## Searching crystals that contain aluminium for a wanted minimum direct gap

We search 11 crystals that contain aluminium for one with a minimum direct gap of 1.400 eV, allowing 0.100 eV either way. Each candidate is calculated on its own, with WC in FLEUR. Before these calculations, the crystal structures had been relaxed with a different method, HSE06.

We already have the mean atomic mass for all candidates, as listed here:

\begin{tabular}{lrr}
\hline
candidate & structure & mean atomic mass (u) \\
\hline
AlN & wurtzite & 20.5 \\
AlCuO2 & P6\_3/mmc & 30.6 \\
CaAl2Te4 & P-42m & 86.3 \\
AlGaIn2N4 & Cmmm & 47.8 \\
AlAgSe2 & I-42d & 73.2 \\
AlBN2 & R3m & 16.5 \\
LuYAl2O6 & P4/mmm & 41.4 \\
LaAlO3 & R-3c & 42.8 \\
AlCuTe2 & I-42d & 86.4 \\
LaLuAl2O6 & P4/mmm & 46.4 \\
LuAl2BiO6 & P4/mmm & 53.4 \\
\hline
\end{tabular}

For crystals that contain aluminium, a higher mean atomic mass mostly goes with a smaller minimum direct gap, as earlier results show. That helps us decide which candidate to try. The first candidate is LaLuAl2O6, which gives 3.393 eV. The value is above the target. We move to a higher mean atomic mass and pick CaAl2Te4, with 86.3 u, which gives 1.381 eV. We have found our crystal, so the search is finished.